Problem: which of the 13 lead vacancies has a defect formation energy of 1.8 eV, to within 0.2 eV? The defect formation energy is calculated with PBEsol in the unnamed code, one candidate at a time. The following table lists the outward shift of the neighbours for each candidate, taken from earlier calculations.

```json
[
  {"candidate": "PbCl2", "crystal structure": "Pnma", "defect": "Pb vacancy, cell of 23 atoms", "mean outward shift of neighbours (Å)": -0.112},
  {"candidate": "SnPb6Se6S", "crystal structure": "R3m", "defect": "Pb vacancy (site 3 of 6), cell of 41 atoms", "mean outward shift of neighbours (Å)": 0.050},
  {"candidate": "Ca3La3Pb2", "crystal structure": "R-3m", "defect": "Pb vacancy (site 2 of 2), cell of 31 atoms", "mean outward shift of neighbours (Å)": 0.072},
  {"candidate": "Pb3Te2S", "crystal structure": "I4/mmm", "defect": "Pb vacancy (next to 1 S and 5 Te), cell of 29 atoms", "mean outward shift of neighbours (Å)": -0.046},
  {"candidate": "HfPbO3", "crystal structure": "Pbam", "defect": "Pb vacancy (8-fold site), cell of 39 atoms", "mean outward shift of neighbours (Å)": 0.170},
  {"candidate": "Pb4TeS3", "crystal structure": "Amm2", "defect": "Pb vacancy (site 1 of 3), cell of 31 atoms", "mean outward shift of neighbours (Å)": -0.003},
  {"candidate": "TiSnPb2O6", "crystal structure": "P4mm", "defect": "Pb vacancy, cell of 39 atoms", "mean outward shift of neighbours (Å)": 0.186},
  {"candidate": "Si3Ge6SnPb2", "crystal structure": "P31m", "defect": "Pb vacancy, cell of 35 atoms", "mean outward shift of neighbours (Å)": -0.664},
  {"candidate": "ZrTiPb2O6", "crystal structure": "Cm", "defect": "Pb vacancy (site 1 of 2), cell of 29 atoms", "mean outward shift of neighbours (Å)": 0.327},
  {"candidate": "GePbC2", "crystal structure": "P3m1", "defect": "Pb vacancy (site 1 of 2), cell of 31 atoms", "mean outward shift of neighbours (Å)": -0.044},
  {"candidate": "PbO2", "crystal structure": "Pbcn", "defect": "Pb vacancy, cell of 23 atoms", "mean outward shift of neighbours (Å)": 0.089},
  {"candidate": "PbTiO3", "crystal structure": "P4mm", "defect": "Pb vacancy, +2% biaxial strain in the (001) plane, cell of 39 atoms", "mean outward shift of neighbours (Å)": 0.088},
  {"candidate": "Sn3PbO4", "crystal structure": "–", "defect": "Pb vacancy, sheet, cell of 31 atoms", "mean outward shift of neighbours (Å)": 0.050}
]
```

Among lead vacancies, a larger outward shift of the neighbours has mostly gone with a higher defect formation energy in earlier results, and we use this to choose.

Candidate 1 is the Pb vacancy in PbCl2, with a defect formation energy of 0.5 eV. The value is too low. Moving to a larger outward shift of the neighbours, the Pb vacancy in Pb4TeS3 (-0.003 Å) gives 2.1 eV. From the last two results, a straight line places the target at about -0.023 Å in outward shift of the neighbours. We take the Pb vacancy in GePbC2 (-0.044 Å) and obtain 4.5 eV. For the Pb vacancy in GePbC2 the value moved the wrong way, so the outward shift of the neighbours is clearly not the only factor. The search carries on. Since the value exceeds the target, we choose a smaller outward shift of the neighbours: the Pb vacancy in Pb3Te2S (-0.046 Å), which gives 1.8 eV. That matches the target within the tolerance, and the search is complete after four runs.